**Picking out one of the films that contain sodium by its ionisation energy**

Here we have 13 films that contain sodium, and we want the one whose ionisation energy is 5.42 eV, within 0.10 eV. We'll compute ionisation energy candidate by candidate with PBE in VASP. Earlier calculations give us the band gap for each candidate, listed here:

```
candidate          crystal structure                    film  band gap (eV)
NaBr(110)                  rock salt                   4.3 Å            3.9
NaSbSeS(11-20)                   R3m                   8.1 Å            1.5
CsNa2BO3(100)                   Pmmn                   8.8 Å            1.6
NaS2(110)                      I-42d                  10.3 Å            1.8
KNaCl2(11-20)                   R-3m                  10.6 Å            4.3
NaTaO3(001)                     Pnma                  11.1 Å            3.0
NaInO2(10-10)                   R-3m                   5.7 Å            0.7
Na2Ag4Te3(110)                     –  8 Å, Ag at the surface            0.3
Na2LiCo3O6(100)                 C2/m                  18.9 Å            0.6
NaC(110)                    I4_1/acd                   4.8 Å            3.7
NaYS2(11-20)                    R-3m                   8.0 Å            2.5
Cs3Na6B3S2O7(100)                  –   9 Å, S at the surface            1.6
NaNbO3(10-11)                    R-3                   4.5 Å            3.9
```

In films that contain sodium, the trend from earlier results is that the ionisation energy is mostly higher where the band gap is larger. We'll let that guide the choice.

We begin with NaBr(110) and get an ionisation energy of 6.25 eV. Too high. Next is NaTaO3(001), whose band gap is smaller at 3.0 eV, and it gives 6.26 eV. So NaTaO3(001) took us further from the target, even though band gap said otherwise. Band gap is only a rough guide, and the search continues. Since the result is above the target, we pick NaS2(110) with its smaller band gap of 1.8 eV. That gives 5.43 eV. That's within the tolerance of the target, so we have found our crystal.